At what biaxial strain in the (110) plane does the volume per atom of Sn (I4_1/amd) come to 27.05 Å³, within 0.03 Å³? I answered this with PBEsol calculations in VASP 6.6.1. In practice, runs were possible at the following settings and no others: -0.5, 0, +0.5 and +1 %.

A first run was made at 0 %, and the result is 26.87 Å³. It is known that stretching a crystal usually gives it more volume. As the result up to this point was too low, this pointed towards +0.5 %, which gave 27.03 Å³. This is close enough to 27.05 Å³ to meet the tolerance, and so the search ended.